Which strain along [100] under uniaxial stress gives HfO2 (Pca2_1) a volume per atom of 11.397 Å³, to a tolerance of 0.010 Å³? Runs with PBE in VASP settle the question. The settings open to calculation are restricted to -1, 0, +1 and +2 %.

The search begins at 0 %, which gives 11.255 Å³.

Given that stretching a crystal usually gives it more volume, a value that is too low points towards +2 %. The run at that setting gives 11.396 Å³.

The result meets the target within the tolerance, and the search stops here, after two runs.